Here I determine, with LDA calculations in Quantum ESPRESSO, the pressure at which Te (P3_121) has a lattice parameter a of 4.20 Å within 0.01 Å. I can give results for 0, 1.5, 3, 4.5 and 6 GPa only, since these are the settings at which runs are possible.

Starting at 3 GPa, I get 4.14 Å. So far the result is too low, and pressure usually shortens the lattice parameters. I therefore tried 0 GPa next and got 4.27 Å. From a straight line through the last two points, the target should lie at about 1.6 GPa. The closest setting I can use is 1.5 GPa, and it gives 4.20 Å. This result is within the tolerance, which ends the search after three runs.